I want to find the biaxial strain in the (110) plane at which GeO2 (rutile) has a density of 6.300 g/cm³, within 0.010 g/cm³. For this I use PET-OMAD-S in UPET 0.3.1. I can only run the calculation at -2.25, -1.5, -0.75 and 0 %, so I will restrict the search to these settings.

To start, I take 0 % and get 6.148 g/cm³.

The value so far is too low. Since stretching a crystal usually lowers its density, I move to -0.75 %, which gives 6.226 g/cm³.

A linear estimate based on the last two runs points to about -1.46 %. At -1.5 %, the nearest available setting, the result is 6.305 g/cm³.

The result lies within the tolerance of the target, so I am done after three runs.

The table below lists all the runs I have just described, in the order in which I made them.

| strain (%) | density (g/cm³) |
|---|---|
| 0 | 6.148 |
| -0.75 | 6.226 |
| -1.5 | 6.305 |